**A crystal with the target density among crystals of space group Cmc2_1**

To find which of 12 crystals of space group Cmc2_1 has a density of 5.22 g/cm³ within 0.10 g/cm³, I calculated the candidates one by one with SevenNet-l3i5 in SevenNet. I used the already known mean atomic masses of the candidates, collected in the following table.

```
candidate	mean atomic mass (u)
Ag2GeS3	64
BaCa2As2	73
Bi2SiO5	66
Si2As2O	44
Ga2InAs3	80
MgZnCdS3	50
Li4GeS3O	24
Si2N2O	20
Si5Sn	43
Si2P2O	27
Ag2SiSe3	80
ZnGeO2	43
```

Earlier results for crystals of space group Cmc2_1 show that those with a higher mean atomic mass mostly have a higher density. I used this to guide the choice of the next candidate. For the first candidate, Si2N2O, the calculation gives 2.73 g/cm³. Because this is too low, I picked MgZnCdS3 next, with a higher mean atomic mass (50 u). The calculation yields 3.57 g/cm³. Since the result falls short of the target, the next candidate has a higher mean atomic mass. I took BaCa2As2 (73 u) and obtained 3.85 g/cm³. To raise the result, I turned to Ga2InAs3, which has a higher mean atomic mass of 80 u. Its result is 5.16 g/cm³. The search therefore ends here, with this crystal as the one sought.